Which of 13 crystals that contain tin has a formation energy of -0.59 eV/atom, within 0.10 eV/atom? To answer this, the formation energy is calculated with r2SCAN in VASP 6.6.1 for one candidate after another. From earlier calculations, the mean nearest-neighbour distance is already known for each candidate. The values are as follows.

```
candidate     structure  mean nearest-neighbour distance (Å)
Zr5GaSn3       P6_3/mcm                               2.8663
Ge3Sn2Te4Se          Cm                               2.8145
ZrSiGeSnO8        I-4m2                               1.7597
HfSnCO              R3m                               2.2218
Sr2HfSnO6          I4/m                               2.1705
Nb6InSn            Pm-3                               2.7039
Si3Ge5Sn4            Cm                               2.4779
SrGaSn         P6_3/mmc                               2.9371
Sn2Pb4Te4SeS         Cm                               2.9923
YNbNi2Sn2           R3m                               2.5516
Mg2GeSnO6          C2/m                               1.9801
ZnSnO3           I4/mcm                               2.0604
Zn2GeSnO6            R3                               1.9472
```

Since earlier results for crystals that contain tin mostly pair a larger mean nearest-neighbour distance with a higher formation energy, the mean nearest-neighbour distance of each candidate serves as a guide to its formation energy.

First, Sn2Pb4Te4SeS is calculated, giving -0.45 eV/atom. That is too high. A candidate with a smaller mean nearest-neighbour distance is needed, so SrGaSn (2.9371 Å) comes next and gives -0.64 eV/atom. With -0.64 eV/atom, SrGaSn meets the target of -0.59 eV/atom. This took two runs.